Search for an electron affinity target among films with (001) faces that contain oxygen

The task is to find, among 15 films with (001) faces that contain oxygen, one with an electron affinity within 0.200 eV of 4.368 eV. Each candidate requires a separate PBE0@PBE calculation in GPAW. The atomic positions and cell shapes come from an earlier relaxation with r2SCAN. Earlier calculations give the following values of band gap for the candidates.

| candidate | crystal structure | film | band gap (eV) |
|---|---|---|---|
| NaIO4(001) | I4_1/a | 14.7 Å | 5.01 |
| MgO(001) | rock salt | 12.6 Å | 5.93 |
| AgReO4(001) | I4_1/a | 5.8 Å | 4.50 |
| LaLuO3(001) | P2_1/m | 13.3 Å | 4.92 |
| SnO2(001) | P4_2/mnm | 8.0 Å | 2.89 |
| CsClO4(001) | F-43m | 16.2 Å | 8.08 |
| SiGeO4(001) | P-42_1m | 16.8 Å | 3.70 |
| HfSnO4(001) | P2_1/c | 5.3 Å | 5.00 |
| YNbO4(001) | P2/c | 7.9 Å | 6.35 |
| SiO2(001) | P4_12_12 | 8.9 Å | 6.41 |
| MgGeO2(001) | Pnma | 10.1 Å | 3.29 |
| Al2Si2O7(001) | C2/c | 8.8 Å | 7.19 |
| HfMoN2O2(001) | C2/m | 13.0 Å | 3.16 |
| ZnSi2SnO6(001) | C2/c | 5.1 Å | 5.97 |
| HfO2(001) | Pbca | 15.2 Å | 6.29 |

The choice is guided by earlier results for films with (001) faces that contain oxygen, in which a larger band gap was mostly accompanied by a smaller electron affinity.

HfO2(001) is calculated first. Its electron affinity is 2.517 eV. The value is below the target, which calls for a smaller band gap. AgReO4(001), at 4.50 eV, gives 4.346 eV. The tolerance is met, and this crystal is the one looked for. The search took two runs.